The task is to pick from 13 crystals of space group R3 one whose band gap is 1.844 eV, to within 0.100 eV. I run r2SCAN+D3(BJ) calculations in the unnamed plane-wave code for one candidate after another.

I start from the mean nearest-neighbour distances found in earlier calculations, listed here for each candidate.

```
candidate      mean nearest-neighbour distance (Å)
Zr3SeS5                                       2.58
Zr3Te5Se                                      2.80
Al7As6P                                       2.42
Ga2SnI6                                       2.63
GaIn3O6                                       2.04
Na2TaNbO6                                     1.99
Li4TaNb2BiO12                                 1.94
Al3GaIn4S12                                   2.41
Sc3GaIn2N6                                    2.04
Mg2TiSiO6                                     1.85
YIn3O6                                        2.14
YGa3O6                                        1.96
YAl3O6                                        1.90
```

Among crystals of space group R3, a larger mean nearest-neighbour distance has mostly gone with a smaller band gap in earlier results, and this guides my choice.

My first choice is Na2TaNbO6, which gives 4.801 eV. The result is above the target. Next I try Zr3SeS5, whose mean nearest-neighbour distance is larger (2.58 Å), and obtain 1.072 eV. A linear estimate from the last two results gives a mean nearest-neighbour distance of about 2.46 Å. The closest remaining candidate is Al7As6P (2.42 Å), which yields 1.797 eV. This is the crystal I was looking for, found after three runs.